The question here is the biaxial strain in the (001) plane at which Th2BrN2Cl (P2_1/m) attains an in-plane stress of -4.23 GPa, within 0.40 GPa, and it is answered by calculations with MACE-MPA-0 in MACE. Runs could be performed at -3, -1.5, +1.5 and +3 % and at no other settings.

To begin with, a run at +3 % gives 3.17 GPa. The value so far was too high. Since more stretching needs more tensile stress, the next run moved to +1.5 %, which gave 1.84 GPa. Going further in the same direction, a run at -3 % gives -4.32 GPa. That result is within the tolerance, and no further runs were needed.